**Ga3In3As2N4 (P3m1): setting the in-plane stress by biaxial strain in the (10-10) plane**

Calculations in VASP with PBE are used here. They should find the biaxial strain in the (10-10) plane at which Ga3In3As2N4 (P3m1) reaches an in-plane stress of 0.79 GPa, within 0.20 GPa. The choice of settings is fixed. Calculations can be done at -1, -0.5, +0.5 and +1 %, and at no other values.

Run one is at -1 %. It yields -1.82 GPa. Our value is too low. Because more stretching needs more tensile stress, the search moves toward -0.5 %. That run gives -0.89 GPa.

A straight line through the last two runs reaches the target near +0.40 %. The closest available setting is +0.5 %. It gives 0.87 GPa. It meets the tolerance. In total the search took three runs.